## Screening crystals that contain aluminium by band gap

I searched 12 crystals that contain aluminium for a band gap of 0.803 eV, allowing 0.100 eV. The calculations were made with PBEsol0 in VASP 6.6.1, one candidate after another. All structures had first been relaxed with r2SCAN, and the calculations were made on those. Below is the mean atomic mass of every candidate, which did not need to be calculated:

```
candidate             mean atomic mass (u)
AlCuSe2 (R3m)                         62.1
AlIn4Sb5 (R3m)                       109.5
AlGa4P4N (R3m)                        44.4
La2AlBiO6 (C2/m)                      61.0
AlIn4P5 (R3m)                         64.1
AlIn3N4 (P3m1)                        53.4
AlGaSbAs (P3m1)                       73.3
Al3Ga3SbAs3P2 (P31m)                  58.2
AlInO3 (R-3)                          38.0
Al4Ga3InN8 (Cm)                       34.0
Al3GaInP5 (R3m)                       42.0
ScAlIn2N4 (Cm)                        44.7
```

To choose the next candidate, I relied on earlier results for crystals that contain aluminium: those with a higher mean atomic mass mostly show a smaller band gap.

I began with AlIn3N4, whose band gap came out as 1.928 eV. That is too high, so I took a crystal with a higher mean atomic mass next: AlGaSbAs, with a mean atomic mass of 73.3 u. It gave 1.618 eV. To bring the value down, the next crystal needed a higher mean atomic mass. I took AlIn4Sb5, with 109.5 u, and the result was 0.837 eV. The search can stop here, as this crystal matches the target value, 0.803 eV.